Finding a crystal with a given minimum direct gap among crystals of four elements

Using GPAW with GLLB-SC, we calculate the minimum direct gap of 12 crystals of four elements one at a time, until one reaches 1.0 eV within 0.2 eV. Prior to these calculations, each structure was relaxed using PBE. The table below lists the mean atomic mass of each candidate, which is already known.

| candidate | mean atomic mass (u) |
|---|---|
| Zn2CdHgTe4 (Cm) | 119.3 |
| Zn2Cd2SeS3 (P3m1) | 66.3 |
| HfSiSnO6 (P2) | 46.8 |
| GaInAsP (Cm) | 72.6 |
| Ge2SnTe2Se (P3m1) | 99.7 |
| Li3AgBrCl3 (I4mm) | 39.4 |
| MgCd2SeS2 (P3m1) | 65.4 |
| Hg2Pb2Te3Se (Cm) | 159.7 |
| Zn8Te3Se3S2 (Pm) | 75.4 |
| Li2NbBiO6 (R-3) | 41.2 |
| TiSn3TeS7 (R3m) | 63.0 |
| KLiTa2O6 (R3) | 50.4 |

Earlier results for crystals of four elements show that those with a higher mean atomic mass mostly have a smaller minimum direct gap. This guides the choice of candidates. We start with Zn2CdHgTe4, which gives 0.7 eV. With the result too low, we turn to Ge2SnTe2Se, which has a lower mean atomic mass (99.7 u). Result: 1.0 eV. This crystal is the one sought, so the search ends after two runs.